## Screening crystals that contain titanium by formation energy

Which of 14 crystals that contain titanium has a formation energy of -0.640 eV/atom, within 0.090 eV/atom? You calculate the formation energy for one candidate at a time with r2SCAN in VASP 6.6.1. Earlier calculations give the mean nearest-neighbour distance for every candidate. We collect these values in the following table.

```
candidate	mean nearest-neighbour distance (Å)
TiPbSeO2 (P4/mmm)	2.2800
TiSnO4 (P312)	1.8347
Ti2NbSiC2 (P-6m2)	2.2361
Ti2VMoSi4 (Pmmm)	2.5182
Ti4V3N7 (C2/m)	2.0556
ZrTi3Si4 (Pmmm)	2.6856
ZrTi3S8 (P-4m2)	2.3966
Ti3VSi4 (Pm)	2.4550
ZrTiMoN3 (I4mm)	2.1224
TiTa2Co9 (R3m)	2.4560
Ti4PdPt3Sn4 (P-43m)	2.6636
TiAl6Co (P-6m2)	2.5024
TiVNiGe (Pmn2_1)	2.4948
Ba2HfTiO6 (Fm-3m)	2.1801
```

The choice follows a trend from earlier results for crystals that contain titanium. Where the mean nearest-neighbour distance is larger, the formation energy is mostly higher as well.

1. First you compute Ti4V3N7 and get -1.653 eV/atom.
2. To raise the value, you take Ti2NbSiC2, with a larger mean nearest-neighbour distance (2.2361 Å), and obtain -0.870 eV/atom.
3. From a linear estimate, the target sits at a mean nearest-neighbour distance of about 2.2891 Å. TiPbSeO2, with 2.2800 Å, is the nearest candidate left and gives -1.797 eV/atom.
4. The result for TiPbSeO2 moves away from the target, against the rule of thumb, so the mean nearest-neighbour distance is not all that counts. The search continues. Since the value falls short of the target, TiAl6Co comes next, with a larger mean nearest-neighbour distance of 2.5024 Å. It gives -0.161 eV/atom.
5. A straight line through the two latest results reaches the target at a mean nearest-neighbour distance of about 2.4373 Å. The best match left is Ti3VSi4 (2.4550 Å), and it yields -0.693 eV/atom.

The value is close enough to -0.640 eV/atom, so this crystal is the answer.